**Exercise: searching crystals of space group Pm that contain nitrogen for a wanted band gap**

Which crystal has a band gap of 3.9 eV, within 0.1 eV? There are 12 crystals of space group Pm that contain nitrogen to choose from. We calculate the band gap for one at a time, with LDA in CP2K 2026.2. Before these calculations, the structures had been relaxed with PBE.

For every candidate we already know the mean atomic mass. The table gives it.

| candidate | mean atomic mass (u) |
|---|---|
| Ga3InN4 | 48 |
| Sc4Ga3PN8 | 33 |
| Sc4Ga3BN8 | 32 |
| Al2InN3 | 35 |
| AlGa3In4PN7 | 52 |
| Sc4AlGa3N8 | 33 |
| AlGa3In4SbN7 | 57 |
| Si3GeSn2N8 | 36 |
| AlGa3In4AsN7 | 54 |
| Si3Ge3N8 | 30 |
| Si5GeN8 | 23 |
| Al4GaInN6 | 31 |

Earlier results for crystals of space group Pm that contain nitrogen show that those with a higher mean atomic mass mostly have a smaller band gap. We use this to choose the next candidate.

The search begins with AlGa3In4AsN7, which gives 0.0 eV.

The value is below the target. The next candidate should have a lower mean atomic mass. We take Si5GeN8, whose mean atomic mass is 23 u. The result is 3.9 eV.

So this is the crystal we wanted. The search took two runs.